### Target phonon-limited resistivity at 300 K in crystals that contain tungsten: candidate search

10 crystals that contain tungsten are candidates. Goal: phonon-limited resistivity at 300 K 13.80 μΩ cm within 0.90 μΩ cm. The phonon-limited resistivity at 300 K of each is computed in turn with r2SCAN in the unnamed plane-wave code. The table below lists the Fermi velocity of every candidate, taken from earlier calculations.

```
candidate        mean Fermi velocity (×10⁵ m/s)
WGe2 (I4/mmm)                              4.72
TaWN2 (Imm2)                               5.54
PtIrWMo (Pmmm)                             5.20
AlCuWMo (F-43m)                            5.61
W2SiB (P-6m2)                              3.90
WMoN (R3m)                                 4.00
W2Mo (P-3m1)                               8.36
Ti2NiW (P4/mmm)                            3.54
TiW2 (I4/mmm)                              4.34
Ta2W (I4/mmm)                              5.43
```

For crystals that contain tungsten, earlier results indicate that phonon-limited resistivities at 300 K mostly fall as Fermi velocities rise. Candidates are chosen accordingly.

Candidate 1, WGe2: phonon-limited resistivity at 300 K 27.67 μΩ cm. Above target. AlCuWMo, whose Fermi velocity is higher at 5.61 ×10⁵ m/s, gives 14.00 μΩ cm. This crystal satisfies the search for 13.80 μΩ cm. Total: two runs.